Locating the biaxial strain in the (010) plane at which MgAl2O4 (Imma) reached the desired band gap

The question was at which biaxial strain in the (010) plane the band gap of MgAl2O4 (Imma) would reach 6.892 eV, within 0.020 eV. Calculations with PBE0@PBE in GPAW 26.7.0 were used to answer it. All structures used here had first been relaxed with PBE. Calculations could be performed at -1.2, 0, +1.2 and +2.4 %, and at these settings alone.

Starting at 0 %, the calculation gave 7.053 eV. As the result lay above the target and the direction was not yet known, a second run was made at +1.2 %. This gave 6.893 eV. With this value inside the tolerance, the search was complete after two runs.